At what biaxial strain in the (001) plane does Fe5Ni4Pt3 (Pm) get a maximum atomic spin moment of 2.87 μB, within 0.01 μB? Calculations with PBEsol in the unnamed code answer that. Settings other than -2.4, -1.2, 0, +1.2 and +2.4 % could not be run, so only those values are covered.

Starting at -2.4 %, the result is 2.75 μB. With the first run at the end of the range already too low, the search could only move one way. Running -1.2 % gave 2.78 μB.

Linearly, the last two runs point to about +2.4 %. I used +2.4 %, the nearest setting, and got 2.88 μB. That matches 2.87 μB within tolerance, so the search is done.

The full list of runs, kept in the order they were carried out, is below.

| strain (%) | max. spin moment of an atom (μB) |
|---|---|
| -2.4 | 2.75 |
| -1.2 | 2.78 |
| 2.4 | 2.88 |